# Search among crystals of space group P-6m2 for a specified density

From a set of 16 crystals of space group P-6m2, a crystal with a density of 7.02 g/cm³ (tolerance 0.30 g/cm³) is sought. The calculations are carried out with r2SCAN in VASP 6.6.1, for one candidate at a time.

The values of the mean atomic mass, known beforehand for all candidates, are given in the table below.

| candidate | mean atomic mass (u) |
|---|---|
| Cd3Te2Se | 112 |
| Y2BeP2S | 47 |
| LiNi6P4 | 44 |
| Zr3Hf | 113 |
| Al2CdSnO6 | 38 |
| InAlN2 | 42 |
| IrRu3 | 124 |
| Mo2AsP | 74 |
| ScAuSi | 90 |
| SrHf2PbO6 | 75 |
| Ba2Au2CS | 119 |
| Sr2IBrCl2 | 75 |
| Co6NiAg | 65 |
| La2Cu2SnPb | 122 |
| YNbN2 | 52 |
| V4AsC2Cl | 42 |

In earlier results for crystals of space group P-6m2, those with a higher mean atomic mass have, for the most part, a higher density. The selection of candidates takes this into account. The initial calculation, for Zr3Hf, returns 8.10 g/cm³. That is too high, so the next candidate has a lower mean atomic mass: ScAuSi, at 90 u. It gives 8.44 g/cm³. The result for ScAuSi runs against the expected trend, moving away from the target. The mean atomic mass therefore offers only partial guidance, and the search continues. With the value too high, Mo2AsP is chosen next for its lower mean atomic mass of 74 u. The calculation returns 8.10 g/cm³. With the value too high, Co6NiAg is chosen next for its lower mean atomic mass of 65 u. The calculation returns 9.36 g/cm³. Contrary to expectation, Co6NiAg gives a value further from the target. The mean atomic mass is evidently not the only factor, and the search proceeds. With the value too high, Al2CdSnO6 is chosen next for its lower mean atomic mass of 38 u. The calculation returns 5.14 g/cm³. Linear estimation from the two latest results points to a mean atomic mass near 50 u. The remaining candidate closest to this is YNbN2 (52 u), for which the result is 7.07 g/cm³. This crystal therefore meets the target of 7.02 g/cm³ within the tolerance and is the one sought.